## Longitudinal speed of sound of ZrB2 (P6/mmm) as a function of pressure

The aim of this series of runs is to find the pressure at which the longitudinal speed of sound of ZrB2 (P6/mmm) reaches 9.82 km/s, within 0.02 km/s. Each run is a PBEsol calculation in VASP 6.6.1. Because runs are possible only at 0, 2.5, 5, 7.5 and 10 GPa, any setting outside this list lies beyond what the data set can address.

A first calculation at 0 GPa returns 9.63 km/s. The search began at one end of the settings, where the result turned out too low. Only one direction was left open after that, and the following run, at 5 GPa, gave 9.83 km/s. As this lies within the tolerance of the target, the search ended at this point. If the runs are interpolated, exactly 9.82 km/s is expected at about 4.75 GPa.